# Search over biaxial strain in the (0001) plane for a target volume per atom of Mn3Fe3Sn2 (P-6m2)

Target: volume per atom of Mn3Fe3Sn2 (P-6m2) equal to 13.70 Å³, within 0.01 Å³. The biaxial strain in the (0001) plane needed is found from SevenNet-l3i5 calculations in SevenNet. Calculations can be carried out at -0.5, 0, +0.5 and +1 % and at no other settings.

The search begins at +0.5 %, which gives 13.79 Å³.

Because stretching a crystal usually gives it more volume, and the value obtained so far is too high, the search was moved to 0 %. This run gave 13.70 Å³. The value is within the tolerance, and the search was stopped here, after two runs.